The task: find, among 11 crystals that contain magnesium, one with a maximum zone-centre phonon frequency without LO shift of 466.96 cm⁻¹, to within 10.00 cm⁻¹. Each candidate is calculated separately with PBEsol in Quantum ESPRESSO.

Earlier calculations give the bulk modulus of each candidate:

| candidate | structure | bulk modulus (GPa) |
|---|---|---|
| MgPb2S3 | Immm | 63.3 |
| LiMgAs | Pnma | 46.5 |
| Mg4N | Pm-3m | 64.0 |
| MgZn5Se6 | Pmm2 | 62.7 |
| Mg4SiSnO8 | F-43m | 158.4 |
| MgSiS3 | R-3 | 84.9 |
| Ba2MgWS6 | Fm-3m | 67.9 |
| LiMg | CsCl type | 26.4 |
| MgZnO2 | P4/mmm | 173.5 |
| Mg3ZnSe4 | P4/mmm | 68.6 |
| SrMgTe2 | R-3m | 42.1 |

We use a trend from earlier results. In crystals that contain magnesium, the maximum zone-centre phonon frequency without LO shift is mostly higher when the bulk modulus is higher.

We calculate SrMgTe2 first. It gives 218.71 cm⁻¹. The result is below the target. Next: a crystal with a higher bulk modulus, namely Mg4SiSnO8 (158.4 GPa). Result: 780.99 cm⁻¹. A straight line through the last two results reaches the target at a bulk modulus near 93.4 GPa. The closest candidate still left is MgSiS3 (84.9 GPa), which gives 462.72 cm⁻¹. So this is the crystal we were looking for.